**The band gap of SiGe (P3m1) as a function of strain along [11-20] under uniaxial stress: locating the target**

For SiGe (P3m1), we are looking for the strain along [11-20] under uniaxial stress that gives a band gap of 0.480 eV within 0.020 eV. Each run is an SCAN calculation in VASP. The available settings are 0, +1.2, +2.4 and +3.6 %, and nothing in between can be run.

At +2.4 %, the starting point, the result is 0.317 eV.

This falls short of the target, and a single run gives no direction, so we added a run at +1.2 %. The result is 0.474 eV. That result falls inside the tolerance, which completes the search.